### Tuning the minimum direct gap of Al6Sb2As3P (P3m1) by means of the pressure

The aim here is to find the pressure at which Al6Sb2As3P (P3m1) has a minimum direct gap of 1.229 eV, within 0.010 eV, using HSE06@PBE calculations in GPAW. The geometries used here were obtained from an earlier relaxation with PBE. Calculations can be carried out only at 0, 2, 4 and 6 GPa, so any answer is restricted to these settings.

We start at 0 GPa, which gives 1.006 eV. With the first run at the limit of the range giving too low a value, the remaining settings all lie on one side of it. Of these, 2 GPa is taken next. The result is 1.097 eV.

A straight line through the last two runs reaches the target at about 4.9 GPa. The nearest available setting is 4 GPa, which gives 1.170 eV. A linear estimate from the last two results puts the target at roughly 5.6 GPa, so the next run is at 6 GPa. It gives 1.231 eV. The result is close enough to 1.229 eV, and the search stops here after four runs.